## Finding the right pressure for a target shear modulus of AlRu (CsCl type)

For AlRu (CsCl type), which pressure brings the shear modulus to 98.8 GPa, give or take 0.9 GPa? We find out by running PET-OMAD-S in UPET 0.3.1. Keep in mind that the runs are limited to 0, 3, 6 and 12 GPa.

At 6 GPa, the first result is 108.1 GPa.

That is too high, and one run cannot tell us which way to go, so we try 12 GPa next. It gives 117.3 GPa.

A straight line through the last two runs reaches the target at about -0.1 GPa. The nearest available setting is 0 GPa, and it gives 98.9 GPa.

That meets the target, so we stop after three runs.

Putting it all together, the runs appear below in the sequence they were carried out.

```
pressure (GPa),shear modulus (GPa)
6,108.1
12,117.3
0,98.9
```